I am searching for the biaxial strain in the (001) plane that brings the band gap of GePb5O8 (P-1) to 1.98 eV, within 0.01 eV. Each run is a rev-vdW-DF2 calculation in Quantum ESPRESSO. The settings open to me are -2, -1, 0, +1 and +2 %, and nothing else.

Run 1 at 0 %: 2.09 eV. The value is above the target. To find out which way to move, I ran +1 %, which gives 2.02 eV.

The linear estimate from the last two runs is about +1.6 %. I used +2 %, the closest setting, and got 1.95 eV. No setting hits the target. +1 % and +2 % are neighbours, and 1.98 eV lies between their results, but neither is within tolerance. The closest is +2 % with 1.95 eV. A straight line between the two reaches 1.98 eV at about +1.6 %.